For SiC (P6_3mc), the pressure giving a mean nearest-neighbour distance of 1.8533 Å, to within 0.0020 Å, was sought through a series of calculations with Tersoff in LAMMPS 22 Jul 2025. Only the settings 0, 5, 10 and 15 GPa were open to calculation.

Starting at 0 GPa, the calculation returned 1.8711 Å.

The result up to this point was too high. Because pressure usually brings the atoms closer together, the setting was changed to 5 GPa. This gave 1.8578 Å.

The last step had gone the right way but not far enough, so the next run was made further on, at 10 GPa. It gave 1.8457 Å.

Neither 5 GPa nor 10 GPa gave a result within the tolerance, although the two settings were neighbours and their results enclosed the target of 1.8533 Å. Of the two, 5 GPa was closer, with 1.8578 Å. The target would have been reached at about 6.9 GPa on a straight line between them.

The runs described above are listed below in the order in which they were made.

```
pressure (GPa)  mean nearest-neighbour distance (Å)
0                                            1.8711
5                                            1.8578
10                                           1.8457
```